### How to tune the mean nearest-neighbour distance of HfTiS4 (P-3m1) through the biaxial strain in the (0001) plane

We look for the biaxial strain in the (0001) plane at which HfTiS4 (P-3m1) has a mean nearest-neighbour distance of 2.511 Å. A result within 0.002 Å of this counts as a match. All runs use optB88-vdW in VASP. To answer this, we work with a short list of settings: -2, -1, 0, +1 and +2 %. No other settings can be used for the runs.

As a starting point we choose 0 %, and the calculation gives 2.495 Å. The value so far is too low. We know that stretching a crystal usually moves its atoms apart, so the next setting should lie on the side this points to. We try +1 %, which gives 2.503 Å. A linear estimate from the last two runs puts the target at about +2.0 %. The nearest setting we can use is +2 %, which gives 2.511 Å. Because this is within the tolerance, the search is finished after three runs.